**Choosing among crystals of space group C2/m by formation energy**

This example searches among 13 crystals of space group C2/m. The goal is a formation energy of -0.3303 eV/atom, within 0.0700 eV/atom. Each run calculates one candidate with PBE in the unnamed plane-wave code. Earlier calculations give the mean nearest-neighbour distance of each candidate. They are listed below.

| candidate | mean nearest-neighbour distance (Å) |
|---|---|
| Fe2CoNi3Pt2 | 2.5848 |
| Bi3Sb4Br3 | 2.9691 |
| Bi3Sb4I3 | 3.0633 |
| Nb2S5 | 2.3029 |
| Ti5SnC6 | 2.1710 |
| RbKDy2S4 | 2.8949 |
| KYAg8 | 2.8787 |
| Ti3Al8 | 2.7319 |
| HfTi3O8 | 1.9741 |
| HfRuPb2O6 | 2.1391 |
| Bi3Sb4Cl3 | 2.8755 |
| Zr3CN2 | 2.3021 |
| In2O3 | 2.0882 |

To choose, we look at earlier results for crystals of space group C2/m. There, a higher formation energy mostly goes with a larger mean nearest-neighbour distance. First we calculate Nb2S5. This gives -0.6636 eV/atom. We are too low. A crystal with a larger mean nearest-neighbour distance should help. Ti3Al8 has 2.7319 Å and gives -0.3486 eV/atom. This crystal meets the target of -0.3303 eV/atom. We stop after two runs.